Calculations with PBE in Quantum ESPRESSO, one candidate at a time, are used to find which of 11 crystals that contain germanium has a formation energy of −0.48 eV/atom, within 0.02 eV/atom. We start from known values. The volume per atom of each candidate has been calculated before, and the table shows the results.

| candidate | structure | volume per atom (Å³) |
|---|---|---|
| SiGe4Sn3 | P-43m | 27.81 |
| MoSiGe | P2_1/m | 15.15 |
| Ge3TeSeS | P3m1 | 24.18 |
| Ti8Si5Ge3 | Cm | 15.49 |
| NbMo2Ge6 | C222 | 15.71 |
| Ni3IrSi3Ge | Pm | 13.25 |
| Ge2SnPb3 | P3m1 | 35.61 |
| Pt2GePb | Pmn2_1 | 19.37 |
| Si2GeP4 | P2_1/m | 22.56 |
| Ge2PbTe3 | P-3m1 | 29.78 |
| Mo3Si4Ge2 | C2/m | 14.16 |

Among crystals that contain germanium, a larger volume per atom mostly goes with a higher formation energy, according to earlier results. This helps us choose the next candidate.

Our first choice is NbMo2Ge6, which gives −0.18 eV/atom.

Too high. We therefore choose Ni3IrSi3Ge, whose volume per atom is smaller (13.25 Å³), and find −0.48 eV/atom.

We have found the crystal we were looking for, which ends the search.